The question is which of 9 crystals with the wurtzite structure has an elastic constant C12 of 84 GPa, within 4 GPa. We calculate the elastic constant C12 for one candidate at a time, with LDA in SIESTA.

The table below lists the mean nearest-neighbour distance of each candidate, known from earlier calculations.

| candidate | mean nearest-neighbour distance (Å) |
|---|---|
| BN | 1.5540 |
| GaN | 1.9360 |
| MgS | 2.4391 |
| AlN | 1.8767 |
| HgS | 2.4974 |
| InN | 2.1494 |
| AlSb | 2.6524 |
| GaAs | 2.4377 |
| AgI | 2.7702 |

For crystals with the wurtzite structure, earlier results indicate that the elastic constant C12 is mostly lower when the mean nearest-neighbour distance is larger. The next candidate is chosen with this in mind.

For BN, the first candidate, the elastic constant C12 is 151 GPa. Since we are above the target, we move to a larger mean nearest-neighbour distance. InN, at 2.1494 Å, gives 109 GPa. A straight line through the two latest points gives a mean nearest-neighbour distance of about 2.5038 Å. The nearest candidate left is HgS (2.4974 Å), which gives 81 GPa. This crystal is therefore the one we were looking for, and the search ends after three runs.